One at a time, 11 crystals of two elements are calculated with r2SCAN0 in VASP until one reaches a band gap of 5.86 eV, within 0.20 eV. The table lists the volume per atom for each candidate, taken from earlier calculations.

```json
[
  {"candidate": "KI", "structure": "rock salt", "volume per atom (Å³)": 44.1},
  {"candidate": "NaI", "structure": "CsCl type", "volume per atom (Å³)": 33.0},
  {"candidate": "CaO", "structure": "P6_3/mmc", "volume per atom (Å³)": 16.4},
  {"candidate": "K2S", "structure": "antifluorite", "volume per atom (Å³)": 33.8},
  {"candidate": "SrCl2", "structure": "fluorite", "volume per atom (Å³)": 28.3},
  {"candidate": "ZrSe2", "structure": "CdI2 type", "volume per atom (Å³)": 25.6},
  {"candidate": "ZrS2", "structure": "CdI2 type", "volume per atom (Å³)": 22.8},
  {"candidate": "AgBr", "structure": "rock salt", "volume per atom (Å³)": 24.2},
  {"candidate": "GaSb", "structure": "zinc blende", "volume per atom (Å³)": 28.1},
  {"candidate": "KI", "structure": "zinc blende", "volume per atom (Å³)": 62.4},
  {"candidate": "CaSe", "structure": "rock salt", "volume per atom (Å³)": 26.1}
]
```

For crystals of two elements, earlier results show volume per atom and band gap mostly rising together. A larger volume per atom therefore points to a larger band gap.

Candidate one is K2S, at 4.19 eV. A larger volume per atom should raise the result, so KI (rock salt) (44.1 Å³) follows and gives 6.00 eV. This is the crystal the search was looking for.